We want to find the pressure that brings the minimum direct gap of PbAsO3 (Fm-3m) to 1.118 eV, give or take 0.004 eV, using PBEsol in GPAW 26.7.0. Runs can be done at 0, 2, 4 and 8 GPa, but not at any setting in between or beyond.

A first calculation at 2 GPa yields 1.141 eV.

We are above the target, and with only one run we cannot say which way to go. Trying 0 GPa gives 1.118 eV. This lies within the tolerance, and we stop here after two runs.